The question is which share of Ga replaced by B gives AlGa3P4 (P-43m) a Young's modulus of 125 GPa, allowing 6 GPa. It is settled by PBEsol calculations in VASP 6.6.1. Runs exist for 0, 33.3, 66.7 and 100 % only.

A first calculation at 33.3 % returns 154 GPa.

The result exceeds the target. To find the direction, a second run follows at 100 % and yields 244 GPa.

The last two runs, joined by a straight line, point to roughly 12 %. 0 % is the closest setting available and yields 128 GPa.

Here the result is close enough to 125 GPa to fall within the tolerance, which ends the search.